The question here is at which share of Ge replaced by Si the density of ZnGeP2 (P-4m2) reaches 3.68 g/cm³, within 0.04 g/cm³, and we answer it with r2SCAN calculations in the unnamed plane-wave code. Only the settings 0, 33.3, 66.7 and 100 % are available for runs, so the search is limited to these.

A first run at 33.3 % comes out at 3.94 g/cm³.

This is too high, and a single run does not tell us which way to go, so a second run is made at 0 %. It gives 4.18 g/cm³.

The linear estimate from the last two runs is about 69 %. The closest setting we can use is 66.7 %, which yields 3.68 g/cm³.

With that, the result sits within the tolerance of the target, and the search closes after three runs.